This entry tracks a search for the pressure that brings the effective electron mass of Cs2NaLaCl6 (P4/mmm) to 1.184 mₑ, within 0.030 mₑ, using PBEsol calculations in GPAW. Bear in mind that we can only look at 0, 2, 4, 6 and 8 GPa, since those are the settings for which runs can be done here.

A first calculation at 0 GPa yields 2.673 mₑ. The first run sat at one end of the available settings and its value came out too high. That leaves only the settings on one side, so the next run uses 4 GPa, which gives 1.244 mₑ. The last step went the right way but not far enough, so the next run is at 6 GPa, further on. It gives 1.101 mₑ. No setting reaches the target within the tolerance. The target of 1.184 mₑ lies between the results for 4 GPa and 6 GPa, which are neighbours, but neither is close enough. The nearer one is 4 GPa, with 1.244 mₑ. A straight line between the two results would hit the target at about 4.8 GPa.